Selecting one of the films with (100) faces that contain sulfur by electron affinity

This section records a search among 10 films with (100) faces that contain sulfur for one with an electron affinity of 4.17 eV, within 0.10 eV. Each candidate was calculated in turn with PBEsol in GPAW. All calculations start from structures that I relaxed earlier with r2SCAN. I start from the band gaps obtained in earlier calculations, which the table below gives for each candidate.

| candidate | crystal structure | film | band gap (eV) |
|---|---|---|---|
| Zn2CdS3(100) | Cmc2_1 | 5.9 Å | 2.6 |
| CaSO4(100) | Cmcm | 10.5 Å | 5.6 |
| Cd3Se2S(100) | Imm2 | 8.6 Å | 1.5 |
| InTlS2(100) | I4/mcm | 3.9 Å | 1.4 |
| Cd3TeSeS(100) | Imm2 | 8.7 Å | 1.2 |
| Cd3SeS2(100) | Imm2 | 6.3 Å | 1.7 |
| RbKS3(100) | Cmc2_1 | 7.4 Å | 1.6 |
| ZrSO(100) | P4/nmm | 9.0 Å | 1.5 |
| CsCSN(100) | Pnma | 15.9 Å | 4.2 |
| ZrHfS4(100) | I-4m2 | 7.6 Å | 0.7 |

For films with (100) faces that contain sulfur, earlier results indicate that a larger band gap mostly goes with a smaller value of electron affinity, and I chose the candidates with this in mind.

My first calculation was for CsCSN(100). The result is 1.32 eV. That is too low, so I turned next to a crystal with a smaller band gap: ZrHfS4(100), whose band gap is 0.7 eV. It gives 5.04 eV. The result lies above the target, so the next candidate was RbKS3(100), with a larger band gap of 1.6 eV. Its result is 2.92 eV. A straight line through the last two results puts the target at a band gap of about 1.1 eV. Of the remaining candidates, Cd3TeSeS(100) comes nearest, at 1.2 eV. It gives 4.28 eV. A straight line through the last two results puts the target at a band gap of about 1.2 eV. Of the remaining candidates, InTlS2(100) comes closest (1.4 eV), and it gives 4.14 eV. This is the crystal sought, with a value that matches 4.17 eV within the tolerance.